Search among crystals of space group P4/mmm for a specified density

The aim of this search is to identify, among 8 crystals of space group P4/mmm, one whose density equals 10.20 g/cm³ to within 0.20 g/cm³. Each candidate was calculated individually with CP2K 2026.2 at the optB88-vdW level.

For all candidates, the mean atomic mass is available beforehand, as listed below.

| candidate | mean atomic mass (u) |
|---|---|
| ZnRu2Ge | 85.0 |
| CuAgF2 | 52.4 |
| NaLaZr2O6 | 44.0 |
| TiTaC2 | 63.2 |
| GaAlN2 | 31.2 |
| NbRh | 97.9 |
| CsLiF2 | 44.5 |
| WMoO6 | 47.0 |

Among crystals of space group P4/mmm, a higher mean atomic mass has in earlier results mostly gone with a higher density. The selection of candidates was guided accordingly.

Starting with NaLaZr2O6, the calculated density is 5.21 g/cm³. The value lies below the target. The next candidate, ZnRu2Ge, has a higher mean atomic mass of 85.0 u and yields 10.02 g/cm³. The search thus ends with this crystal, whose value agrees with the target of 10.20 g/cm³ within the tolerance.